Out of 11 crystals that contain lead, which one has a minimum direct gap of 0.8 eV, within 0.2 eV? We calculate minimum direct gap one candidate at a time with HSE06@PBE in GPAW. Before any of this, the crystal structures were relaxed using PBE.

For guidance, this is the known mean atomic mass of each candidate:

```
candidate            mean atomic mass (u)
Ag2PbO2 (C2/c)                         91
Cs4PbBr6 (R-3c)                       111
SrHf2PbO6 (P4mm)                       75
TaAlPb2O6 (Pmm2)                       72
CdPbS2 (Cm)                            96
TaInPb2O6 (P4/mmm)                     81
BaSn3Pb2O9 (P4/mmm)                    70
Pb3SeS2 (Imm2)                        127
Cd3PbSe2S2 (Pm)                        96
Pb8Te3Se3S2 (Pmm2)                    146
Cs2Pb2I3Cl3 (Pmmm)                    117
```

So to pick the next candidate, we lean on what earlier results show for crystals that contain lead: those with a higher mean atomic mass mostly have a smaller minimum direct gap.

First up is BaSn3Pb2O9: 2.7 eV. The value being too high, the search turns to Cs4PbBr6, which has a higher mean atomic mass (111 u). Its calculated value is 4.8 eV. So Cs4PbBr6 took us further from the target, even though mean atomic mass said otherwise. Mean atomic mass is only a rough guide, and the search continues. Since the result is above the target, we pick Pb8Te3Se3S2 with its higher mean atomic mass of 146 u. That gives 0.8 eV. This crystal fits, and the search ends after three runs.